## Biaxial strain in the (111) plane and the volume per atom of C (diamond)

For C (diamond), the biaxial strain in the (111) plane is sought that gives a volume per atom of 5.58 Å³ to within 0.01 Å³. Each setting is evaluated with non-SCC DFTB in DFTB+ 25.1. Runs can be carried out at -1, -0.5, 0, +0.5 and +1 %, and at no other settings.

Starting at 0 %, the calculation returns 5.68 Å³. It is known that stretching a crystal usually gives it more volume. With the current value too high, the search therefore continues at -0.5 %, where the result is 5.63 Å³. According to a linear estimate from the last two runs, the target lies at about -1.00 %. A run at the nearest available setting, -1 %, gives 5.58 Å³. Since the target of 5.58 Å³ is met within the tolerance, the search stops here.